Which of the crystals that contain lanthanum has the desired longitudinal speed of sound?

Among 15 crystals that contain lanthanum, I looked for one with a longitudinal speed of sound of 5.9 km/s (within 0.1 km/s), calculating candidates one by one with CHGNet 0.3.0 in the chgnet package.

The mean atomic mass is already known for all candidates:

| candidate | structure | mean atomic mass (u) |
|---|---|---|
| La2NiSnO6 | P2_1/c | 55 |
| La2ScAlO6 | P4/mmm | 45 |
| LaHf2CuO6 | P4/mmm | 66 |
| LaScFeBiO6 | R3 | 54 |
| La2AlRuO6 | P4/mmm | 50 |
| LaAs | rock salt | 107 |
| La2O3 | P-3m1 | 65 |
| NaLaTaAlO6 | F-43m | 47 |
| KLaSn2O6 | P4/mmm | 51 |
| LaIn3 | Cu3Au type | 121 |
| LaS | rock salt | 85 |
| LaRh3B | Pm-3m | 92 |
| LaFe2BiO6 | R3 | 56 |
| LaP | rock salt | 85 |
| La2TiNiO6 | P4/mmm | 48 |

Among crystals that contain lanthanum, a higher mean atomic mass has generally gone together with a lower longitudinal speed of sound in earlier results. The selection here is guided accordingly.

The calculation for La2NiSnO6, the first candidate, gives 5.0 km/s. Too low, so La2ScAlO6 was next, as its mean atomic mass of 45 u is lower. The result was 6.8 km/s. A linear estimate from the last two points places the target near a mean atomic mass of 50 u. The closest remaining candidate is La2AlRuO6, at 50 u, which yielded 5.9 km/s. This is the crystal in question, and the search ends after three runs.